Calculations with PET-OMat-S in UPET 0.3.1, one candidate at a time, are to find which of 11 crystals with the Heusler structure has a transverse speed of sound of 3.203 km/s within 0.040 km/s. Earlier calculations give the mean nearest-neighbour distance of each candidate, as listed in the table below.

| candidate | mean nearest-neighbour distance (Å) |
|---|---|
| FeCo2Si | 2.43 |
| Sc2CuAg | 2.90 |
| MnGaCo2 | 2.46 |
| AlGaCo2 | 2.48 |
| Mn2ReSi | 2.49 |
| Ac2ZnGe | 3.37 |
| AlGaRu2 | 2.61 |
| FeCo2Ge | 2.48 |
| FeCo2Sn | 2.59 |
| AlCuRu2 | 2.58 |
| FeRu2Pb | 2.74 |

Since earlier results for crystals with the Heusler structure mostly pair a larger mean nearest-neighbour distance with a lower transverse speed of sound, the search is steered accordingly.

Starting with Ac2ZnGe, the result is 1.597 km/s. Since the result is too low, AlCuRu2 is taken next, with its smaller mean nearest-neighbour distance of 2.58 Å. It gives 2.866 km/s. This result is too low, so a crystal with a smaller mean nearest-neighbour distance is taken next: MnGaCo2, with a mean nearest-neighbour distance of 2.46 Å. It gives 3.406 km/s. Drawn through the last two results, a straight line meets the target at a mean nearest-neighbour distance of about 2.51 Å. Nearest among those left is Mn2ReSi, at 2.49 Å. It yields 2.755 km/s. The result is too low, which points to a smaller mean nearest-neighbour distance. The next candidate is therefore AlGaCo2, with a mean nearest-neighbour distance of 2.48 Å, and it gives 3.217 km/s. With this value inside the tolerance, the search is complete after five runs.